# SrZrAl6O12 (C2): biaxial strain in the (100) plane needed for a given minimum direct gap

Target: minimum direct gap of 3.67 eV for SrZrAl6O12 (C2), within 0.02 eV. Setting to vary: biaxial strain in the (100) plane. Calculations with PBE in Quantum ESPRESSO 7.5. Settings are limited to -3, -2, -1 and 0 %. Other values cannot be run.

First run at 0 %: 3.30 eV. The value from the first run was too low. That run was already at an end of the available settings. So the search moves to the one side left. Next is -1 %, with 3.45 eV. By a straight line through the last two points, the target lies at about -2.5 %. The run at -2 %, the closest setting available, gives 3.59 eV. From a straight line through the last two results: about -2.6 %. Nearest setting, -3 %, gives 3.68 eV. This is within the tolerance of the target. The search ends.